# Finding a crystal with a required electron affinity among films that contain aluminium

This section shows how to search a set of 13 films that contain aluminium for an electron affinity of 3.81 eV, within 0.10 eV. The electron affinity of each candidate is calculated in turn with HSE06@PBE in GPAW. These calculations start from crystal structures that had been relaxed with PBE. The table below lists the band gap of each candidate, as known from earlier calculations.

| candidate | crystal structure | film | band gap (eV) |
|---|---|---|---|
| AlIn5N6(10-10) | P31m | 5.3 Å | 1.182 |
| AlN(11-20) | – | 11 Å, Al at the surface | 4.204 |
| AlGa2Sb2As(100) | Imm2 | 4.3 Å | 1.366 |
| Al3B2P5(100) | Imm2 | 5.4 Å | 0.722 |
| K2NaAlAs2(010) | Ibam | 22.7 Å | 1.341 |
| AlInAsP(11-20) | R3m | 10.3 Å | 1.514 |
| GaAlP2(11-20) | P3m1 | 9.7 Å | 2.393 |
| Al2InN3(11-20) | P3m1 | 9.8 Å | 2.157 |
| AlGa2InP4(010) | Cm | 5.9 Å | 1.833 |
| Al4SbAs3(010) | Cm | 10.4 Å | 1.310 |
| YAlGaN3(100) | P2_1 | 15.3 Å | 3.046 |
| Al2GaInP4(010) | Cm | 6.0 Å | 1.258 |
| AlGa2P3(11-20) | P3m1 | 3.9 Å | 2.782 |

For films that contain aluminium, earlier results suggest a simple rule: where the band gap is larger, the electron affinity is mostly smaller. We let this rule guide the search.

1. For the first run we choose Al4SbAs3(010), and obtain 4.22 eV.
2. The result lies above the target. We therefore turn to AlInAsP(11-20), which has a larger band gap of 1.514 eV, and obtain 4.01 eV.
3. Because this is too high, the next run is for AlGa2InP4(010), a crystal with a larger band gap (1.833 eV). It yields 4.24 eV.
4. The value for AlGa2InP4(010) lies further from the target than before, so the band gap cannot be the only consideration. We nevertheless continue with the search. Since the value is too high, the next candidate should have a larger band gap. We take Al2InN3(11-20) (2.157 eV) and find 3.87 eV.

Its value matches the target of 3.81 eV within the tolerance, so this crystal is the one we sought.